# Crystals of space group Pm with a given band gap

Which of 11 crystals of space group Pm has a band gap of 3.8 eV, within 0.1 eV? The band gap is calculated for one candidate at a time with PBE0@PBE in GPAW 26.7.0. The crystal structures were relaxed beforehand with rev-vdW-DF2.

The candidates, with their known mean atomic mass:

```
candidate   mean atomic mass (u)
GeSnTeSe                    99.5
WMoSeS3                     75.8
Ge3SnSe3S                   75.7
WMo3Te5S3                  100.5
W3MoSe3S5                   87.1
WSiP2O8                     33.5
Ge8TeSe4S3                  70.0
WSiSb2O8                    48.6
WMoO6                       47.0
Zn3SnS4                     55.4
WSiBi2O8                    63.2
```

In earlier results for crystals of space group Pm, those with a higher mean atomic mass mostly showed a smaller band gap. Candidates are chosen with this in mind.

The first calculation, of WSiSb2O8, yields 4.1 eV.

The value is too high. WSiBi2O8 is calculated next, because its mean atomic mass of 63.2 u is higher. The result is 3.8 eV.

This crystal meets the criterion, and the search concludes after two runs.